# Setting the volume per atom of SnBi2Sb2Te7 (P-3m1) by varying the pressure

We look for the pressure that brings the volume per atom of SnBi2Sb2Te7 (P-3m1) to 31.6 Å³, allowing a tolerance of 0.1 Å³. The calculations use PBE+D3(BJ) in VASP. Calculations are available only at 0, 0.5, 1 and 1.5 GPa, so the answer has to be one of these settings.

A first calculation at 0 GPa yields 32.3 Å³. The value so far is too high. Since pressure lowers the volume per atom, the next setting to try is 0.5 GPa, which gives 31.9 Å³. A straight line through the last two runs reaches the target at about 0.87 GPa. The nearest available setting is 1 GPa, which gives 31.5 Å³. The result is therefore acceptable and no further runs are needed.